# Locating the share of Pd replaced by Au at which Pd (fcc) reaches a set maximum zone-centre vibration frequency

For Pd (fcc), which share of Pd replaced by Au brings the maximum zone-centre vibration frequency to 231.91 cm⁻¹, within 4.00 cm⁻¹? Each trial is a PET-OMAD-S calculation in UPET. The available settings are 0, 25, 50, 75 and 100 %. There are no runs at any other setting.

The first calculation, at 50 %, yields 195.11 cm⁻¹.

0 % next, since the result is too low and a single run shows no direction. It gives 230.34 cm⁻¹. That is within the tolerance, so the search stops here.